## Searching among crystals that contain indium for a given elastic constant C11

Calculations with SevenNet-l3i5 in SevenNet are used to find which of 16 crystals that contain indium has an elastic constant C11 of 271.3 GPa, within 9.0 GPa. They are made for one candidate at a time. The following table gives, for each candidate, the formation energy obtained in earlier calculations.

```
candidate          structure  formation energy (eV/atom)
Ga3In4As7                R3m                      -0.261
YScInN3                 I4mm                      -1.089
LiInSe                P4/mmm                      -0.511
ZnGaInTe4                I-4                      -0.395
AlInSe3                  R32                      -0.592
ScInO3      cubic perovskite                      -1.805
ScInO3                   R3c                      -2.524
TiInP2                P4/mmm                      -0.419
Lu2GaInO6                 R3                      -2.635
TaIn2Ni               I4/mmm                       0.229
Ga6InSb5P2               R3m                      -0.144
In2CdGeO6                 R3                      -1.479
Mg2InN                  R-3m                      -0.437
Ga5InAs6                P31m                      -0.317
MgGaInS4                 R3m                      -0.758
In2TeO2               I4/mmm                      -0.973
```

Within crystals that contain indium, earlier results show a higher formation energy mostly paired with a lower elastic constant C11, and this is what guides the choice here.

First we calculate Ga6InSb5P2, which gives 70.2 GPa. To bring the value up, we move to a lower formation energy and take ScInO3 (cubic perovskite), at -1.805 eV/atom. The calculation gives 203.7 GPa. This is too low, so the next candidate should have a lower formation energy: ScInO3 (R3c), with a formation energy of -2.524 eV/atom. It gives 265.9 GPa. With this, the crystal that matches the target of 271.3 GPa has been found.